Aim: find which of 11 point defects in crystals that contain germanium has a maximum gap near the Fermi level of 0.492 eV, within 0.090 eV. The maximum gap near the Fermi level is calculated with r2SCAN in VASP 6.6.1, one candidate at a time. Known values of distance to the site's neighbours from earlier calculations are given in the table for each candidate.

```
candidate  crystal structure                      defect  mean distance to neighbours (Å)
Si3Ge                     Cm                      25% As                            2.418
Ge2SiN4               P2_1/m                     6.25% O                            1.903
GeO2                  rutile   N-doped, cell of 24 atoms                            1.921
SiGe                      Cm  In-doped, cell of 30 atoms                            2.567
SiGe3O8                 P2/m                    6.25% Cl                            2.332
CuIrGeS4                Imma  Si-doped, cell of 28 atoms                            2.338
Si5Ge9                   R3m  Al-doped, cell of 42 atoms                            2.442
GeC7                   P-43m  Si-doped, cell of 64 atoms                            1.757
GeC              zinc blende                     12.5% P                            2.252
Si3Ge2                  Imm2  Ga-doped, cell of 30 atoms                            2.409
Zn4GeSnO8              F-43m  Cd-doped, cell of 28 atoms                            2.253
```

The choice uses a trend seen before in point defects in crystals that contain germanium. Crystals of this kind with a larger distance to the site's neighbours mostly have a smaller maximum gap near the Fermi level.

1. First candidate: Cd-doped Zn4GeSnO8. Its maximum gap near the Fermi level comes out at 1.434 eV.
2. The result is too high. Next is a crystal with a larger distance to the site's neighbours: In-doped SiGe, with 2.567 Å. It gives 0.548 eV.

It matches 0.492 eV within the tolerance. The search ends with this crystal.